This search covers 12 crystals of two elements. The target is an elastic constant C44 of 53.4 GPa, within 3.0 GPa, calculated with SevenNet-0 in SevenNet for one candidate at a time.

For each candidate, previous calculations provide the volume per atom, as shown below.

```
candidate           volume per atom (Å³)
Nb7Cu6 (R-3m)                       15.2
Ag5Au4 (I4/mmm)                     18.1
InGe (zinc blende)                  30.3
NiPt (P4/mmm)                       13.4
MnNi (CsCl type)                    12.4
AlAs (zinc blende)                  23.5
AlAs (wurtzite)                     23.6
MgPd (CsCl type)                    16.2
CoAg2 (CdI2 type)                   15.5
RhW (WC type)                       15.3
SnSe (rock salt)                    27.8
Fe3Pd (Cu3Au type)                  13.0
```

Within crystals of two elements, earlier data show that crystals with a larger volume per atom mostly have a lower elastic constant C44. This is used to direct the search.

For the first candidate, CoAg2, the elastic constant C44 is found to be 17.4 GPa. The result falls short of the target, so the search turns to a smaller volume per atom. With MnNi, whose volume per atom is 12.4 Å³, the value is 54.7 GPa. With the target at 53.4 GPa, this result is close enough, and the search concludes with this crystal.